## A search over crystals that contain oxygen for a given heat capacity at 300 K

Calculations with PET-OMAD-S in UPET are used to identify which of 12 crystals that contain oxygen has a heat capacity at 300 K of 17.8 J/(K·mol of atoms), to within 0.2 J/(K·mol of atoms). They are done one candidate at a time. The following table gives the mean nearest-neighbour distance of the candidates, as obtained in earlier calculations.

| candidate | mean nearest-neighbour distance (Å) |
|---|---|
| Ba2TiSnO6 (Fm-3m) | 2.1608 |
| CdSO4 (I-4) | 1.6029 |
| AlCuO2 (P6_3/mmc) | 1.8667 |
| CdO (P4_2/mnm) | 2.1565 |
| YCuO2 (R-3m) | 1.9187 |
| MgZn3O4 (Pm-3m) | 2.1276 |
| GeO2 (I4_1/amd) | 1.8745 |
| AlCu3Rh2O6 (C2/m) | 1.8722 |
| GaIn2Cu3O6 (C2/m) | 1.9017 |
| NaYO2 (R-3m) | 2.3367 |
| ZnCdC2O6 (R-3) | 1.4728 |
| Ba2SnO4 (I4/mmm) | 2.2249 |

In earlier results for crystals that contain oxygen, the mean nearest-neighbour distance and the heat capacity at 300 K mostly rise together: a larger mean nearest-neighbour distance goes with a higher heat capacity at 300 K. This is used to select the next candidate.

The first candidate is Ba2TiSnO6, and its heat capacity at 300 K comes out as 21.0 J/(K·mol of atoms). The value is above the target, which points to a smaller mean nearest-neighbour distance. Accordingly, AlCuO2 (mean nearest-neighbour distance 1.8667 Å) is calculated and gives 18.0 J/(K·mol of atoms). This crystal is therefore the one that was sought, and the search ends here.